### Which of the crystals of space group P4mm has the required minimum direct gap

Using GPAW at the GLLB-SC level, we looked for a crystal among 10 crystals of space group P4mm whose minimum direct gap is 3.35 eV, within 0.10 eV, one calculation at a time. The geometries used here come from an earlier relaxation with PBE+D3(BJ). The table lists the known mean atomic mass of every candidate.

```
candidate	mean atomic mass (u)
SnPbO2	89.5
ZrCdBr2O2	65.9
MgGeO3	29.0
Ca2SnPbF8	46.5
Ba2SnPbF8	62.7
Sb2IBrO2	80.4
MgSnO3	38.2
MgZrO3	32.7
MgTiO3	24.0
Sr2SnPbF8	54.4
```

Among earlier results for crystals of space group P4mm, those with a higher mean atomic mass mostly have a smaller minimum direct gap, which guides the choice here.

The first candidate is Sb2IBrO2, with a minimum direct gap of 2.77 eV. Since the value falls short, we chose ZrCdBr2O2, with a lower mean atomic mass of 65.9 u, and obtained 3.41 eV. So this is the one, and the search is complete after two runs.